Among 9 crystals of space group P4/mmm that contain tin, we looked for a Fermi velocity of 3.85 ×10⁵ m/s to within 0.30 ×10⁵ m/s, calculating one candidate at a time with PBEsol in VASP.

Earlier calculations had given the mean nearest-neighbour distance for every candidate, as shown in the following table.

| candidate | mean nearest-neighbour distance (Å) |
|---|---|
| Sc2ZnSn | 2.92 |
| Co2NiSn | 2.59 |
| AgSn | 3.07 |
| NiAu2Sn | 2.81 |
| InAu2Sn | 3.00 |
| InCu2Sn | 2.84 |
| Sc2CoSn | 2.80 |
| InPd2Sn | 2.84 |
| InAg2Sn | 3.05 |

Earlier results for crystals of space group P4/mmm that contain tin showed that those with a larger mean nearest-neighbour distance mostly have a higher Fermi velocity. This guided the choice of candidates.

First calculated was AgSn, with a Fermi velocity of 11.71 ×10⁵ m/s. This was too high, so a crystal with a smaller mean nearest-neighbour distance came next: Sc2CoSn, whose mean nearest-neighbour distance is 2.80 Å. It gave 4.02 ×10⁵ m/s. So this was the crystal in question, found after two runs.